Exercise: which of 11 crystals that contain platinum has a longitudinal speed of sound of 4.446 km/s, within 0.030 km/s? The longitudinal speed of sound is calculated with EAM in LAMMPS, one candidate at a time. The table below lists the mean atomic mass of each candidate, known in advance.

```
candidate               mean atomic mass (u)
FeNiPt2 (Pmmm)                         126.2
Fe2NiPt (Cmmm)                          91.4
CoNi5CuPt (I2_12_12_1)                  76.4
Ni6Pt (R-3m)                            78.2
Fe3Co3Ni3PdPt2 (Pm)                     84.7
TiCoPtMo (F-43m)                        99.5
Ag2Pt3 (C2/m)                          160.2
TiAlPt4 (F-43m)                        142.5
FeNiPt2 (P4/mmm)                       126.2
CoNiPt2 (R-3m)                         126.9
Fe2Co3Ni2Pt7 (P4mm)                    126.5
```

Use the trend found earlier for crystals that contain platinum: a higher mean atomic mass mostly means a lower longitudinal speed of sound.

The first candidate is FeNiPt2 (Pmmm), with a longitudinal speed of sound of 4.161 km/s. To bring the value up, we choose a lower mean atomic mass. Fe2NiPt has 91.4 u and gives 4.301 km/s. The result is below the target, so we move to a lower mean atomic mass and take Ni6Pt, at 78.2 u. Result: 4.919 km/s. A linear estimate places the target at about 88.3 u in mean atomic mass. Of the remaining crystals, Fe3Co3Ni3PdPt2 (84.7 u) is nearest. Result: 4.497 km/s. Solution. To reach 4.446 km/s, the wanted crystal would need a mean atomic mass between 84.7 u and 91.4 u, as follows from the results and the search rule. No untried candidate falls in this interval, and the search closes here. The closest value obtained was 4.497 km/s, for Fe3Co3Ni3PdPt2.